**A crystal with a chosen substitution energy, picked from germanium-doped crystals**

Search over 11 germanium-doped crystals for a substitution energy of 0.97 eV, within 0.09 eV. Method: r2SCAN. Program: the unnamed code. One candidate per run.

Known change in volume per atom, taken from earlier calculations, per candidate:

| candidate | crystal structure | defect | change in volume (%) |
|---|---|---|---|
| MoSi2 | I4/mmm | Ge-doped, cell of 27 atoms | 0.7 |
| Ti2Ga | P6_3/mmc | Ge-doped, cell of 36 atoms | -0.2 |
| Sc3InN | Pm-3m | Ge-doped, cell of 35 atoms | -1.1 |
| Al4Bi2O9 | Pbam | Ge-doped, cell of 30 atoms | -1.2 |
| Al4SbP3 | R3m | Ge-doped, cell of 32 atoms | 0.3 |
| BaTiO3 | P4mm | Ge-doped, cell of 30 atoms | 10.9 |
| Ta2Si | Ibam | Ge-doped, −1% biaxial strain in the (100) plane, cell of 24 atoms | 0.4 |
| Al3Cu2 | P-3m1 | Ge-doped, cell of 30 atoms | 0.8 |
| WSi2 | P6_222 | Ge-doped, cell of 27 atoms | 0.7 |
| InPt7 | Fm-3m | Ge-doped, cell of 32 atoms | -0.7 |
| BeSnAs2 | I-42d | Ge-doped, cell of 32 atoms | -1.4 |

Trend for germanium-doped crystals: larger change in volume per atom, mostly higher substitution energy. Used to guide the search. Starting with Ge-doped Al3Cu2 gives a substitution energy of 1.19 eV. That is too high. So the next candidate has a smaller change in volume per atom: Ge-doped Ta2Si, with 0.4 %. It gives 0.92 eV. This is the one that was looked for, with the target of 0.97 eV met.